Target: a volume per atom of 14.691 Å³, within 0.200 Å³, among 13 crystals of space group C2 that contain oxygen. Each candidate is calculated in turn with PBEsol in ABINIT 10.8.3. For guidance, the table gives the already known mean atomic mass of every candidate.

| candidate | mean atomic mass (u) |
|---|---|
| K2GeSnO4 | 41.69 |
| LuScSi2O7 | 35.28 |
| NaV2BiO7 | 40.53 |
| TiSi2O6 | 22.23 |
| LiV2BiO7 | 39.07 |
| B3AsO6 | 20.33 |
| Na3LiAl4O8 | 19.49 |
| ScInSi2O7 | 29.81 |
| YScSi2O7 | 27.46 |
| HfTi2O6 | 41.14 |
| KLiNb2O6 | 32.78 |
| HfSi2O6 | 36.74 |
| Ge2SnO6 | 40.00 |

As earlier results for crystals of space group C2 that contain oxygen show, a higher mean atomic mass usually means a larger volume per atom. Candidates are chosen with this in mind. K2GeSnO4 was calculated first and gives 16.895 Å³. Next, LuScSi2O7, picked for its lower mean atomic mass of 35.28 u because the last value was too high. It returns 11.889 Å³. Linear estimate from the last two results: a mean atomic mass of about 38.87 u. The closest candidate left is LiV2BiO7, at 39.07 u, which yields 13.754 Å³. From the last two results, a linear estimate calls for a mean atomic mass of roughly 40.97 u. Next is HfTi2O6, with 41.14 u, returning 20.753 Å³. A straight line through the last two results puts the target at a mean atomic mass of about 39.35 u. Of the remaining candidates, Ge2SnO6 comes nearest (40.00 u), and it gives 14.707 Å³. Target of 14.691 Å³ met. This crystal is the one the search was after.